This section searches 8 point defects in crystals that contain gadolinium for one with a defect formation energy of 6.6 eV. A deviation of 0.1 eV is allowed. Each candidate is calculated separately with PET-OMat-S in UPET.

The table below lists the maximum shift of a host atom of each candidate. These values come from earlier calculations.

```
candidate,crystal structure,defect,max. shift of a host atom (Å)
GdPdRuSi2,I-4m2,"Si-on-Pd antisite, cell of 25 atoms",0.058
GdSb,rock salt,"Sb vacancy, cell of 31 atoms",0.096
GdScSi2,Amm2,"Si vacancy (site 2 of 2), cell of 27 atoms",0.185
LaGdH6,R-3m,"Gd vacancy, cell of 31 atoms",0.241
GdS,rock salt,"S vacancy, cell of 31 atoms",0.032
LiGdSe2,R-3m,"Gd-on-Li antisite, cell of 28 atoms",0.105
GdB6,Pm-3m,"B vacancy, cell of 27 atoms",0.064
GdYSb2,R-3m,"Gd-on-Y antisite, cell of 28 atoms",0.013
```

The choice of candidate follows earlier results. For point defects in crystals that contain gadolinium, the maximum shift of a host atom and the defect formation energy mostly rise together.

For the first run, I chose the B vacancy in GdB6. Its calculated defect formation energy is 3.0 eV. Since the value is too low, the search moves to a larger maximum shift of a host atom. The next candidate is the Si vacancy in GdScSi2, with 0.185 Å. It gives 2.3 eV. With the Si vacancy in GdScSi2, the search moved in the wrong direction. This goes against the rule of thumb. Other things besides the maximum shift of a host atom must matter. The next step follows. Since the value is too low, the search moves to a larger maximum shift of a host atom. The next candidate is the Gd vacancy in LaGdH6, with 0.241 Å. It gives 6.6 eV. The target of 6.6 eV is met within the tolerance. The search over crystals took three runs.